For LiCl (rock salt), the biaxial strain in the (110) plane is sought at which the band gap comes to 6.195 eV within 0.030 eV. The runs use PBE+D4 in CP2K 2026.2. Calculations are available only at the following settings: 0, +1.5, +3 and +4.5 %.

Starting at 0 %, the value comes out as 6.374 eV. A value that is too high at an extreme setting leaves one direction open. The search moves to +1.5 %, which gives 6.176 eV.

The result meets the target of 6.195 eV within the tolerance, so no further run is needed. The search took two runs. An interpolation between the runs gives about +1.36 % for exactly 6.195 eV.